At what strain along [1-100] under uniaxial stress does the band gap of MoSeS (P-6m2) reach 0.758 eV, to within 0.005 eV? We answer this with calculations using LDA in CP2K 2026.2. The setting cannot be varied freely here, because results can be obtained at -2.4, -1.6, -0.8 and 0 % and at no other values.

Starting at 0 %, we find 0.654 eV.

With the first setting taken from one end of the range, the value it gives is too low, and so the search can only continue in one direction. Moving on to -0.8 %, we obtain 0.723 eV.

The last step went the right way but not far enough, so we continue further to -2.4 %. This gives 0.756 eV.

The result lies within the tolerance, and the search for 0.758 eV is complete after three runs.

To close the exercise, the table below summarizes each run in the sequence in which it was made.

| strain (%) | band gap (eV) |
|---|---|
| 0 | 0.654 |
| -0.8 | 0.723 |
| -2.4 | 0.756 |